### Searching point defects in crystals that contain silver for a crystal with the defect formation energy I need

Here 10 point defects in crystals that contain silver are screened for a defect formation energy of 2.76 eV, with a tolerance of 0.10 eV, by calculating one candidate after the other with PBEsol in Quantum ESPRESSO.

Earlier calculations already give the outward shift of the neighbours for every candidate, as listed here:

```json
[
  {"candidate": "AgAu2", "crystal structure": "P-3m1", "defect": "Au vacancy, cell of 26 atoms", "mean outward shift of neighbours (Å)": -0.05},
  {"candidate": "CrAgS2", "crystal structure": "R3m", "defect": "Ag-on-S antisite (6-fold site), cell of 28 atoms", "mean outward shift of neighbours (Å)": 0.20},
  {"candidate": "InAg3", "crystal structure": "P-3m1", "defect": "Ag vacancy (next to 12 Ag), cell of 35 atoms", "mean outward shift of neighbours (Å)": -0.03},
  {"candidate": "Li4AgF5", "crystal structure": "C2/m", "defect": "Li vacancy (5-fold site), cell of 29 atoms", "mean outward shift of neighbours (Å)": 0.15},
  {"candidate": "Cu3Ag", "crystal structure": "Cu3Au type", "defect": "Cu-on-Ag antisite, cell of 32 atoms", "mean outward shift of neighbours (Å)": -0.06},
  {"candidate": "VTlAgF6", "crystal structure": "F-43m", "defect": "Tl vacancy, cell of 35 atoms", "mean outward shift of neighbours (Å)": 0.11},
  {"candidate": "Ag2O", "crystal structure": "P4_2/nnm", "defect": "O vacancy, +1.5% biaxial strain in the (001) plane, cell of 23 atoms", "mean outward shift of neighbours (Å)": -0.36},
  {"candidate": "BaAg5", "crystal structure": "P6/mmm", "defect": "Ag vacancy (6-fold site), cell of 35 atoms", "mean outward shift of neighbours (Å)": 0.00},
  {"candidate": "CoAgSi4", "crystal structure": "R-3m", "defect": "Co-on-Si antisite (10-fold site), cell of 24 atoms", "mean outward shift of neighbours (Å)": -0.08},
  {"candidate": "FeAgO2", "crystal structure": "R-3m", "defect": "Fe vacancy, cell of 27 atoms", "mean outward shift of neighbours (Å)": 0.15}
]
```

For point defects in crystals that contain silver, earlier results show that the defect formation energy is mostly higher where the outward shift of the neighbours is larger, so the search follows that trend.

1. Starting with the Fe vacancy in FeAgO2, the calculation gives 1.82 eV.
2. The value falls short, so the next choice is the Ag-on-S antisite in CrAgS2, whose outward shift of the neighbours of 0.20 Å is larger. Its result is 2.69 eV.

This crystal fits the requirement, so no further candidates need to be checked.